Using PET-OMAD-S+D3(BJ) in UPET 0.3.1, we look for the biaxial strain in the (001) plane at which W4Se3S5 (Pm) has a density of 8.95 g/cm³, give or take 0.01 g/cm³. The workflow supports runs at -1, -0.5, 0, +0.5 and +1 % and at no other settings.

The starting point is 0 %, with a result of 9.01 g/cm³.

With the value too high at this point, the physics helps: stretching a crystal usually lowers its density. Following that, the next setting is +1 %, which gave 8.87 g/cm³.

Following a straight line through the last two runs, the target falls at about +0.43 %. So the next run is at +0.5 %, the nearest available setting, giving 8.94 g/cm³.

With that, the result is within the tolerance and the search is done.